## Matching a set density within crystals that contain lanthanum

Which of 11 crystals that contain lanthanum has a density of 6.4 g/cm³, within 0.1 g/cm³? The density is calculated for one candidate at a time with PBEsol in VASP 6.6.1.

The following table gives the known mean atomic mass of every candidate.

| candidate | mean atomic mass (u) |
|---|---|
| LaSn2 (Cmce) | 125.4 |
| CsLaTaFeO6 (F-43m) | 60.5 |
| LaNi4Cu (P-6m2) | 72.9 |
| LaInAu (P-62m) | 150.2 |
| La2YAlO6 (Fm-3m) | 49.0 |
| La2TiPbO6 (P4/mmm) | 62.9 |
| La2TiBiO6 (P4/mmm) | 63.1 |
| LaIn2SbO6 (R32) | 58.6 |
| LaScB2O6 (R-3) | 30.1 |
| La4Hf3O12 (R-3) | 67.5 |
| LaMn2Co3 (P6/mmm) | 70.9 |

For crystals that contain lanthanum, previous results link a higher mean atomic mass to a higher density in most cases, which informs the next choice.

The search starts with LaIn2SbO6, which gives 7.1 g/cm³. This is too high, so the next candidate has a lower mean atomic mass: La2YAlO6, with 49.0 u. It gives 6.4 g/cm³. This is the crystal sought, and the search ends.